Out of 11 iridium-doped crystals that contain cobalt, which one has a change in volume per atom of 1.46 %, to within 0.04 %? I calculated the candidates one by one with MACE-MPA-0 in MACE.

Earlier calculations give the distance to the site's neighbours for every candidate, listed below.

```
candidate    crystal structure                      defect  mean distance to neighbours (Å)
TaAlCo2                Heusler  Ir-doped, cell of 32 atoms                            2.631
CoSi                 CsCl type  Ir-doped, cell of 32 atoms                            2.481
GaCo                 CsCl type  Ir-doped, cell of 32 atoms                            2.570
CoNiSi4                   R-3m  Ir-doped, cell of 24 atoms                            2.447
NbAlCo2                Heusler  Ir-doped, cell of 32 atoms                            2.633
TaCo2              cubic Laves  Ir-doped, cell of 24 atoms                            2.457
CoSi2                 fluorite  Ir-doped, cell of 24 atoms                            2.449
CoNi                   WC type  Ir-doped, cell of 36 atoms                            2.536
MnAlCo2                Heusler  Ir-doped, cell of 32 atoms                            2.545
CoNiCu2                     Cm  Ir-doped, cell of 24 atoms                            2.566
Al6CoRh2Ru3               Cmmm  Ir-doped, cell of 48 atoms                            2.623
```

In iridium-doped crystals that contain cobalt, the distance to the site's neighbours and change in volume per atom have tended to move in opposite directions in earlier results: a larger distance to the site's neighbours mostly means a smaller change in volume per atom. That guides the search.

Starting with Ir-doped TaCo2, the calculated change in volume per atom is 1.63 %. Too high, so the next choice is Ir-doped CoSi, whose distance to the site's neighbours is larger at 2.481 Å. The result is 2.12 %. With Ir-doped CoSi the value went the wrong way, contrary to the expected trend. The distance to the site's neighbours clearly does not determine everything. Since the result is too high, I moved to a crystal with a larger distance to the site's neighbours, namely Ir-doped CoNiCu2 (2.566 Å), which gives 1.57 %. Fitting a straight line to the last two results suggests a distance to the site's neighbours of about 2.583 Å. Among the remaining candidates, Ir-doped GaCo (2.570 Å) is nearest, and it gives 1.45 %. So this is the one, and the search ends after four runs.